Screening crystals of space group Fd-3m for a chosen formation energy

I go through 8 crystals of space group Fd-3m one by one, calculating the formation energy with LDA in Quantum ESPRESSO, until one is within 0.1000 eV/atom of -3.0651 eV/atom.

I collect the mean nearest-neighbour distance of each candidate from earlier calculations in the table below.

| candidate | mean nearest-neighbour distance (Å) |
|---|---|
| Ge3N4 | 1.911 |
| K3NaS2 | 3.032 |
| RbNb2O6 | 2.095 |
| NaAu3S2 | 2.473 |
| WMo | 2.705 |
| TaAgO3 | 2.086 |
| SiO2 | 1.599 |
| TiW | 2.707 |

Among crystals of space group Fd-3m, a larger mean nearest-neighbour distance has mostly gone with a higher formation energy in earlier results, so I let the mean nearest-neighbour distance guide my choice.

I begin with TiW and get -0.0681 eV/atom. That is above the target. I move to a smaller mean nearest-neighbour distance and take SiO2 (1.599 Å), which gives -3.1266 eV/atom. It matches -3.0651 eV/atom within the tolerance, so this is the crystal I wanted.